# Searching crystals of space group R3 for a given band gap

Out of 12 crystals of space group R3, we want the one with a band gap of 4.928 eV, within 0.200 eV. Candidates are calculated in turn with LAK, using VASP. Structure relaxation was done first, with PBE, and the values here build on those structures. For all candidates the mean atomic mass is known in advance:

```
candidate	mean atomic mass (u)
Fe2RuBiO6	51.77
Zn2GeSnO6	41.81
KNaNb2O6	34.39
Mn3FeGe4	63.90
Al3BiO6	38.59
Mg2GeSnO6	33.59
Sc2AlGaO6	28.26
La5ScO9	58.90
Li2NbBiS6	50.81
ZnCdSn2O6	51.12
MgZnSiGeO6	28.64
ScIn3O6	48.54
```

Earlier results for crystals of space group R3 show that those with a higher mean atomic mass mostly have a smaller band gap. We use this to choose the next candidate.

Starting with Al3BiO6, we get 3.381 eV.

Since that is too low, we choose MgZnSiGeO6, with a lower mean atomic mass of 28.64 u, and obtain 4.385 eV.

Too low, which points to a lower mean atomic mass. Sc2AlGaO6, at 28.26 u, gives 5.067 eV.

This is the crystal we were after, found after three runs.